The search covers 9 crystals that contain silicon, with an effective hole mass of 0.616 mₑ, within 0.100 mₑ, as the aim. One candidate at a time is calculated with PBE in GPAW. For each candidate the band gap is known from earlier calculations and appears in the following table.

| candidate | structure | band gap (eV) |
|---|---|---|
| Li2CdSiTe4 | I-4 | 1.66 |
| SiGeSn2O8 | P3 | 2.56 |
| ZrSiC2 | R3m | 1.01 |
| Si11Ge | Cm | 0.58 |
| CdSiP2 | I-42d | 1.42 |
| SiGe2SnO8 | C2 | 2.87 |
| TiSi2C3 | I-4m2 | 0.86 |
| SiGeSnS6 | Cc | 1.64 |
| Si2SnC3 | I-4m2 | 1.15 |

Among crystals that contain silicon, a larger band gap has mostly come with a larger effective hole mass in earlier results, which guides the selection.

1. The calculation for ZrSiC2, taken first, yields 0.789 mₑ.
2. Since the result lies above the target, the next candidate should have a smaller band gap. The choice is TiSi2C3 (0.86 eV), giving 0.726 mₑ.
3. Since the result is too high, Si11Ge is taken next, with its smaller band gap of 0.58 eV. It gives 0.207 mₑ.

After three runs, the search closes without a match. The guiding rule and the data gathered point to a band gap between 0.58 eV and 0.86 eV, but none of the remaining candidates lies there. The nearest value obtained was that of TiSi2C3, at 0.726 mₑ.